## Required biaxial strain in the (0001) plane for a given effective electron mass of HfS2 (CdI2 type)

This memo records a search for the biaxial strain in the (0001) plane at which HfS2 (CdI2 type) reaches an effective electron mass of 0.473 mₑ, give or take 0.010 mₑ. All runs use PBE in FLEUR. All structures used here had already been relaxed with PBE+D3(BJ). The settings open to me are -3, -1.5, 0 and +1.5 %. Nothing in between can be run.

Starting point: 0 %, with a result of 0.553 mₑ.

The result lies above the target. To see which way the value moves, I made a second run at -1.5 %. It comes out at 0.478 mₑ. That is within tolerance, so I stopped there.